Which of 12 crystals that contain caesium has a mean nearest-neighbour distance of 2.0847 Å, give or take 0.0400 Å? To answer this, we calculate the mean nearest-neighbour distance of one candidate after another, using r2SCAN in VASP. We can use the mean atomic mass, which is already known for all candidates, and which the table below lists.

\begin{tabular}{lrr}
\hline
candidate & structure & mean atomic mass (u) \\
\hline
Cs2InAgI6 & Fm-3m & 125 \\
Cs2SnAs2 & Ibam & 107 \\
CsZnCl3 & cubic perovskite & 61 \\
CsAsF6 & R-3 & 40 \\
Cs2LiScCl6 & R-3m & 53 \\
CsCl & rock salt & 84 \\
Cs2PbF6 & Fm-3m & 65 \\
CsNb2InO7 & P4/mmm & 50 \\
CsGaCl3 & Fm-3m & 62 \\
CsMg4As2P & P4/mmm & 51 \\
CsKNa2Au4 & Pmmm & 126 \\
CsAgF3 & I4/mcm & 60 \\
\hline
\end{tabular}

The choice of candidates is guided by earlier results for crystals that contain caesium, in which a higher mean atomic mass mostly comes with a larger mean nearest-neighbour distance. We start with CsCl, whose mean nearest-neighbour distance comes out as 3.5034 Å. The result lies above the target. Following the rule of thumb, we pick a crystal whose mean atomic mass is lower, namely CsAsF6 (40 u), and obtain 1.9163 Å. A straight line through the last two results puts the target at a mean atomic mass of about 45 u. Of the candidates left, CsNb2InO7 is closest, at 50 u. It gives 2.0947 Å. This crystal is therefore the one we were looking for, and the search ends here.